**Which of the films with (11-20) faces meets a target electron affinity?**

Using GPAW at the LDA level, we calculate the electron affinity of 12 films with (11-20) faces one at a time until a value of 4.167 eV, within 0.040 eV, is found. Structural relaxation was carried out beforehand at the PBEsol level.

Previously computed values of the band gap are collected for all candidates in the following table.

<table>
<tr><th>candidate</th><th>crystal structure</th><th>film</th><th>band gap (eV)</th></tr>
<tr><td>GaCuS2(11-20)</td><td>P3m1</td><td>5.6 Å</td><td>0.89</td></tr>
<tr><td>Hg2AsI(11-20)</td><td>R3m</td><td>9.0 Å</td><td>1.29</td></tr>
<tr><td>MgZnSe2(11-20)</td><td>P3m1</td><td>10.2 Å</td><td>2.16</td></tr>
<tr><td>MgCdTe2(11-20)</td><td>P3m1</td><td>6.9 Å</td><td>2.11</td></tr>
<tr><td>Zn2TeSe(11-20)</td><td>P3m1</td><td>10.3 Å</td><td>1.60</td></tr>
<tr><td>SiGePbC(11-20)</td><td>R3m</td><td>3.8 Å</td><td>0.79</td></tr>
<tr><td>GaInSb2(11-20)</td><td>P3m1</td><td>8.9 Å</td><td>0.89</td></tr>
<tr><td>Al2O3(11-20)</td><td>R-3</td><td>9.6 Å</td><td>3.62</td></tr>
<tr><td>ScInTeS(11-20)</td><td>–</td><td>7 Å, Te at the surface</td><td>0.75</td></tr>
<tr><td>Al2GaAs3(11-20)</td><td>P3m1</td><td>6.0 Å</td><td>0.24</td></tr>
<tr><td>AlAuTe2(11-20)</td><td>P3m1</td><td>8.8 Å</td><td>1.13</td></tr>
<tr><td>CaLiGaAs2(11-20)</td><td>P3m1</td><td>8.3 Å</td><td>0.55</td></tr>
</table>

For films with (11-20) faces, earlier data suggest that the electron affinity is mostly smaller where the band gap is larger, which is used to direct the search.

1. The initial calculation, for GaInSb2(11-20), returns an electron affinity of 4.083 eV.
2. Since the result lies below the target, the next candidate should have a smaller band gap. The choice is ScInTeS(11-20) (0.75 eV), giving 4.177 eV.

This crystal thus satisfies the target, and the search ends after two runs in total.